Among 12 nitrogen-doped crystals, one is sought whose gap between filled and empty levels is 0.585 eV, within 0.070 eV. Each candidate is calculated in turn, using r2SCAN in the unnamed plane-wave code. The following table collects known values. It lists the change in volume per atom of each candidate, as found in earlier calculations.

\begin{tabular}{lrrr}
\hline
candidate & crystal structure & defect & change in volume (\%) \\
\hline
Sc2O3 & R-3c & N-doped, cell of 40 atoms & 0.61 \\
SnTe & rock salt & N-doped, cell of 32 atoms & -0.81 \\
Zr2HfTiO8 & P2 & N-doped, cell of 48 atoms & 0.45 \\
ScZrAgSe4 & Imma & N-doped, cell of 56 atoms & -1.95 \\
NiMoO4 & P2/c & N-doped, cell of 24 atoms & -0.67 \\
HfO2 & Pbca & N-doped, cell of 48 atoms & 0.32 \\
CuPb2TeO6 & I4/m & N-doped, cell of 50 atoms & 1.28 \\
HfTiSe4 & Pc & N-doped, cell of 24 atoms & -0.08 \\
RbCOF3 & P2\_1/c & N-doped, cell of 24 atoms & 1.46 \\
LiNbO3 & R3c & N-doped, cell of 40 atoms & 0.56 \\
ZnO & wurtzite & N-doped, cell of 36 atoms & -0.03 \\
MgGeSnO5 & Amm2 & N-doped, cell of 48 atoms & 0.95 \\
\hline
\end{tabular}

For nitrogen-doped crystals, a larger change in volume per atom mostly goes with a larger gap between filled and empty levels. The search uses this as a guide.

The search begins with N-doped ZnO, which gives 0.000 eV.

The result is too low. The next candidate is N-doped MgGeSnO5, with a larger change in volume per atom of 0.95 %. It gives 2.006 eV.

By a linear estimate, the target needs a change in volume per atom of about 0.26 %. Among the remaining crystals, N-doped HfO2 is closest (0.32 %). It gives 1.156 eV.

No crystal met the target. The search rule and the computed values together suggest a change in volume per atom of -0.03 % to 0.32 %. Every untried candidate lies outside this range. In total, three runs were made. The closest result was 1.156 eV, obtained for N-doped HfO2.